Among 8 films with (101) faces, which one has an electron affinity close to 4.97 eV? We accept anything within 0.09 eV. Each run is an HSE06@PBE calculation in GPAW 26.7.0. Before these calculations, the crystal structures had been relaxed. The method for that was PBE. First, the known values. Earlier calculations give each candidate's band gap, as listed here.

```
candidate        crystal structure    film  band gap (eV)
In2CdSe4(101)                I-42m  10.6 Å            1.8
ZnIn2Se4(101)                I-42m  10.5 Å            1.8
Bi2SeO2(101)                I4/mmm   3.7 Å            2.4
KInTe2(101)                 I4/mcm  11.4 Å            2.0
Bi2SO2(101)                 I4/mmm   7.4 Å            2.8
HfO2(101)                 P4_2/nmc  11.9 Å            6.0
Cs2SnI4Br2(101)             I4/mmm  13.6 Å            1.4
SnO2(101)                   rutile  10.8 Å            2.0
```

Among films with (101) faces, earlier results link the two properties. A larger band gap mostly comes with a smaller electron affinity. That guides the next choice. Take Bi2SO2(101) first. It gives 2.71 eV. The value is below the target. Next comes a crystal with a smaller band gap: Cs2SnI4Br2(101), at 1.4 eV. Its result is 4.93 eV. That is close enough to the target. This crystal is the one, and it took two runs to find.